For PbC2O4 (P-1), the aim is a strain normal to the plane of 0.81 %, within 0.10 %, by adjusting the biaxial strain in the (001) plane. Each run is calculated with rev-vdW-DF2 in VASP. No settings other than -1, -0.5, +0.5 and +1 % were accessible to the calculations.

Starting at +0.5 %, the result is −0.55 %. Since a crystal that is stretched in a plane usually gets thinner across it and the present value is too low, −0.5 % is the natural next setting. It yields 0.55 %. The direction was right but the step too small, so −1 % is tried next, giving 1.22 %. The search ends without a match. The settings −1 % and −0.5 % are neighbours whose results bracket the target of 0.81 %, though both miss the tolerance. The closest result is that of −0.5 %, at 0.55 %, and a linear estimate puts the target at about −0.69 %.